# Locating a target value of entropy at 298 K among crystals that contain zirconium

Which of 10 crystals that contain zirconium has an entropy at 298 K of 25 J/(K·mol of atoms) within 1 J/(K·mol of atoms)? To answer this, candidates were calculated one after another using PBEsol as implemented in VASP. Each candidate's volume per atom is already known from earlier calculations, and the values are tabulated as follows.

```
candidate     structure  volume per atom (Å³)
ZrHf3O8           I-42m                  10.9
ZrPd2Si2         I4/mmm                  15.6
ZrZnIr2         Heusler                  15.4
Ba2ZrTiO6         Fm-3m                  13.5
Zr2SiGeO8           I-4                  10.1
Zr2TaC3          I4/mmm                  12.1
Zr2TiB6            R-3m                   9.6
ZrIrSi3            I4mm                  15.9
BaZrO3           I4/mcm                  14.7
ZrPtGe     half-Heusler                  19.2
```

For crystals that contain zirconium, earlier calculations indicate that the entropy at 298 K is mostly higher where the volume per atom is larger. This relation informed the order in which candidates were examined.

We began with ZrHf3O8, obtaining an entropy at 298 K of 20 J/(K·mol of atoms).

As the result falls short of the target, we turned to Ba2ZrTiO6, whose volume per atom is larger (13.5 Å³). The calculated value is 23 J/(K·mol of atoms).

A linear estimate from the two most recent results places the target near a volume per atom of 15.2 Å³. The nearest remaining candidate is ZrZnIr2, with 15.4 Å³, which yields 35 J/(K·mol of atoms).

Joining the last two points by a straight line suggests a volume per atom of roughly 13.8 Å³. We therefore calculated BaZrO3 (14.7 Å³), the closest of those left, obtaining 25 J/(K·mol of atoms).

This is the crystal sought, identified after four runs.